The task is to pick, from 10 crystals that contain lead, one with an elastic constant C11 of 109.71 GPa, allowing 8.00 GPa either way. The elastic constant C11 of each candidate is calculated with LDA in GPAW 26.7.0, one at a time.

Before starting, it helps to look at the volume per atom of the candidates, which earlier calculations have already provided.

```
candidate         structure  volume per atom (Å³)
YCdPb          half-Heusler                  26.6
Sr2ZrPbO6            P4/mmm                  14.0
Ca2ZrPbO6            P4/mmm                  13.7
Li2AgPb               F-43m                  17.4
PbS               rock salt                  24.9
PbClF                P4/nmm                  18.9
PbTiO3     cubic perovskite                  11.7
Pb2SeS               P4/mmm                  26.2
HfPdPb         half-Heusler                  20.9
Ba2ZrPbO6            P4/mmm                  14.6
```

Our choice was guided by earlier results for crystals that contain lead, which show that those with a larger volume per atom mostly have a lower elastic constant C11. The first candidate is Ca2ZrPbO6, and its elastic constant C11 comes out as 256.26 GPa. That is too high. The next candidate should have a larger volume per atom, so we choose HfPdPb, with 20.9 Å³, and obtain 199.67 GPa. We need to bring the value down, so the next crystal should have a larger volume per atom. We pick Pb2SeS (26.2 Å³) and get 105.32 GPa. This crystal fulfils the target of 109.71 GPa. It is the one we were looking for, found after three runs.